Task: search 11 crystals that contain aluminium for a volume per atom of 26.85 Å³ within 0.60 Å³, running MS2 in VASP for one candidate at a time.

The candidates, with their known mean atomic mass:

| candidate | structure | mean atomic mass (u) |
|---|---|---|
| Al2CoIr | I4/mmm | 76.28 |
| GaAlAs2 | P-4m2 | 61.64 |
| GaAl3N4 | P-43m | 25.84 |
| Al3InP3N | Pmm2 | 37.84 |
| GaAlSb2 | C222 | 85.06 |
| YSc3AlN5 | Cm | 32.08 |
| LaSc2AlO6 | R3 | 35.18 |
| AlGa2Sb2As | Imm2 | 80.81 |
| AlInP2 | P3m1 | 50.94 |
| InAlSb2 | R3m | 96.33 |
| AlGaBiAs | I2_12_12_1 | 95.15 |

Earlier results for crystals that contain aluminium show mean atomic mass and volume per atom mostly rising together: a higher mean atomic mass, a larger volume per atom. The next candidate is chosen accordingly. First, YSc3AlN5. Its volume per atom comes out as 11.53 Å³. The result is below the target, so we move to a higher mean atomic mass and take GaAlSb2, at 85.06 u. Result: 22.69 Å³. This is too low, so a crystal with a higher mean atomic mass comes next: InAlSb2, with a mean atomic mass of 96.33 u. It gives 31.86 Å³. Linear estimate from the last two results: a mean atomic mass of about 90.17 u. The closest remaining candidate is AlGaBiAs, at 95.15 u. It gives 26.76 Å³. This crystal meets the tolerance and ends the search.